Among 9 crystals of four elements, we seek one with a minimum direct gap of 1.151 eV, allowing a deviation of 0.100 eV. Each candidate is calculated separately with PBE, using SIESTA 5.4.2.

Earlier calculations give the mean nearest-neighbour distance of each candidate, and these values are listed in the following table.

```
candidate,structure,mean nearest-neighbour distance (Å)
Cd3TeSeS,Cm,2.62
Ba2SrZr3O9,P4/mmm,2.27
Cs4AgRhC4,P-3m1,2.27
MgHg3SeS3,Pm,2.57
ZnAg2GeS4,I-42m,2.38
Sr2BIN2,R-3m,2.12
NaLiAs2F12,R-3m,1.83
Mg2Be2TeSe3,R3m,2.42
ZnPbTeSe,P3m1,2.71
```

Among crystals of four elements, earlier results indicate that a larger mean nearest-neighbour distance mostly goes with a smaller minimum direct gap, so the search was steered by the mean nearest-neighbour distance of each candidate. A first calculation, for Cd3TeSeS, returns 0.489 eV. The value falls short, so MgHg3SeS3 is calculated next, as its mean nearest-neighbour distance of 2.57 Å is smaller. This gives 0.223 eV. With MgHg3SeS3, the result moved the wrong way despite the rule of thumb, so other factors besides the mean nearest-neighbour distance play a part. The search is continued. Since the value lies below the target, the search moves to a smaller mean nearest-neighbour distance and takes Mg2Be2TeSe3 (2.42 Å), which yields 1.192 eV. With this the search ended, since this crystal meets the target of 1.151 eV, after three runs in total.